# Search for the strain along [010] under uniaxial stress that sets the minimum direct gap of TaAlO4 (Pbcn)

The aim is to find the strain along [010] under uniaxial stress at which TaAlO4 (Pbcn) has a minimum direct gap of 5.264 eV, within 0.010 eV. The minimum direct gap is calculated with HSE06@PBE in GPAW 26.7.0. Structural relaxation was done separately, with PBEsol, before these calculations. Calculations are available only at -2, -1, 0, +1 and +2 %.

The search begins at -2 %, with a result of 5.447 eV. With the extreme setting already giving too high a value, only settings in one direction are left to test. Next is 0 %, with a result of 5.325 eV. Drawing a straight line through the last two results gives about +1.0 % for the target. We use +1 %, the nearest available setting, and obtain 5.265 eV. The result lies within the tolerance, so the search stops here.